This search runs through 10 crystals that contain lithium, one calculation at a time, until one has a formation energy of -1.4345 eV/atom, within 0.0900 eV/atom. All calculations use PBE in Quantum ESPRESSO. Here is the volume per atom for each candidate, as found in earlier calculations.

```json
[
  {"candidate": "NaLiO", "structure": "half-Heusler", "volume per atom (Å³)": 11.84},
  {"candidate": "Li3AuI4", "structure": "I4/mmm", "volume per atom (Å³)": 28.01},
  {"candidate": "LiMg7", "structure": "Im-3m", "volume per atom (Å³)": 22.34},
  {"candidate": "LiMg2Ag3", "structure": "P-3m1", "volume per atom (Å³)": 17.78},
  {"candidate": "Li2Ag2Sn2Sb3As", "structure": "Fmm2", "volume per atom (Å³)": 27.12},
  {"candidate": "LiTaNbAgO6", "structure": "C2", "volume per atom (Å³)": 13.46},
  {"candidate": "LiTlSnSb2", "structure": "P-4m2", "volume per atom (Å³)": 35.59},
  {"candidate": "Li2NbCo3O8", "structure": "R-3m", "volume per atom (Å³)": 9.83},
  {"candidate": "LiO", "structure": "P6_3/mmc", "volume per atom (Å³)": 8.32},
  {"candidate": "LiSiBO4", "structure": "I-4", "volume per atom (Å³)": 9.72}
]
```

Previous results for crystals that contain lithium point to a pattern. Those with a larger volume per atom tend to have a higher formation energy, and this pattern steers the search. We start with LiTlSnSb2. Its formation energy is -0.0839 eV/atom. The result is above the target. Turning to a crystal with a smaller volume per atom, we pick LiMg7 (22.34 Å³) and get 0.0009 eV/atom. The result for LiMg7 moved away from the target, against the rule of thumb, so the volume per atom is not all that counts. The search goes on. To bring the value down toward the target, we take LiO, with a smaller volume per atom of 8.32 Å³. Its result is -1.4147 eV/atom. The target of -1.4345 eV/atom has now been reached closely enough, and this crystal ends the search after three runs.